# Matching a target bulk modulus within crystals of space group P3m1

We ask which of 9 crystals of space group P3m1 has a bulk modulus of 186 GPa, within 7 GPa, and calculate the bulk modulus one candidate at a time with PET-OMAD-S in UPET. From earlier calculations, the formation energy of each candidate is known:

```
candidate   formation energy (eV/atom)
Cd2HgS3                          -0.48
CuAsS2                           -0.17
HfTi2TaN4                        -1.74
Ga3In2AsN6                       -0.07
Ti2NbW3N6                        -0.98
HfGeSnC                           0.40
AlGaInN3                         -0.62
Al4AsP3                          -0.53
Ti8V2C3N3                        -1.06
```

Among crystals of space group P3m1, a higher formation energy mostly goes with a lower bulk modulus, according to earlier results. The search uses this to pick the next candidate.

For HfGeSnC, the first candidate, we obtain a bulk modulus of 99 GPa. Since the value lies below the target, we choose a lower formation energy and calculate Ga3In2AsN6 (-0.07 eV/atom), which gives 142 GPa. From a linear estimate, the target lies at a formation energy of about -0.55 eV/atom. Among the candidates left, Al4AsP3 is closest with -0.53 eV/atom, giving 80 GPa. Al4AsP3 breaks the rule of thumb, since its result moves away from the target. Other factors besides the formation energy matter, so the search continues. Since the value lies below the target, we choose a lower formation energy and calculate Ti8V2C3N3 (-1.06 eV/atom), which gives 190 GPa. This crystal meets 186 GPa, and the search concludes.